# Finding the strain along [010] under uniaxial stress that gives FeCoNi2B2 (Fmm2) the wanted maximum atomic spin moment

Question for this entry: at which strain along [010] under uniaxial stress does the maximum atomic spin moment of FeCoNi2B2 (Fmm2) come to 1.923 μB (within 0.020 μB)? I answer it with PBEsol runs in VASP 6.6.1. My runs have to be done at one of -2.4, -1.2, 0, +1.2 and +2.4 %.

The first run, at 0 %, gives 1.764 μB. That falls short of the target. I needed a second point to see the direction and took +1.2 %: 1.847 μB.

A straight line through the last two runs reaches the target at about +2.3 %. The nearest setting available is +2.4 %, which gives 1.927 μB. This is within tolerance, so the search ends after three runs.